## TiPt3Si4 (Pm): setting the volume per atom by biaxial strain in the (001) plane

Calculations with PBEsol, run in VASP, are used to find the biaxial strain in the (001) plane at which TiPt3Si4 (Pm) has a volume per atom of 14.94 Å³ to within 0.02 Å³. Only the following settings can be calculated: -2.25, -1.5, -0.75 and 0 %.

The search starts at 0 %, which gives 15.03 Å³. Because stretching a crystal usually gives it more volume, a value that is too high points towards −0.75 %. That setting yields 14.93 Å³. That is close enough to 14.94 Å³, and the search finishes here. Between the runs, exactly 14.94 Å³ corresponds to about −0.675 % by interpolation.